Which biaxial strain in the (001) plane yields a mean nearest-neighbour distance of 2.064 Å (within 0.001 Å) for Ba2SrTi3O9 (Cm)? We answer with r2SCAN calculations in VASP. Only -1, -0.5, 0, +0.5 and +1 % are available as settings for the runs.

At 0 %, the first calculation yields 2.068 Å. The value is too high. A single run cannot show the direction, so a second run at +0.5 % follows and gives 2.064 Å. The result meets the target 2.064 Å within the tolerance, and we stop here after two runs.